### Control of volume per atom in W3MoN4 (Pmn2_1) by share of W replaced by Hf

At which share of W replaced by Hf does the volume per atom of W3MoN4 (Pmn2_1) reach 10.88 Å³, within 0.09 Å³? This is answered by calculations with r2SCAN in the unnamed code. Only the settings 0, 33.3, 50, 83.3 and 100 % can be computed.

We begin at 83.3 %, which yields 11.15 Å³. The result exceeds the target, but from one run alone the direction of change is unknown. A second run at 100 % gives 11.42 Å³. The step was in the wrong direction. We go to the other side, to 33.3 %, and obtain 10.52 Å³. The last two results, joined by a straight line, meet the target at about 60 %. At 50 %, the available setting closest to this, the result is 10.69 Å³. The target of 10.88 Å³ falls between the results of two adjacent settings, 50 % and 83.3 %. Both miss the tolerance. The nearer result belongs to 50 % and is 10.69 Å³. On a straight line between the two results, the target is reached at about 64 %.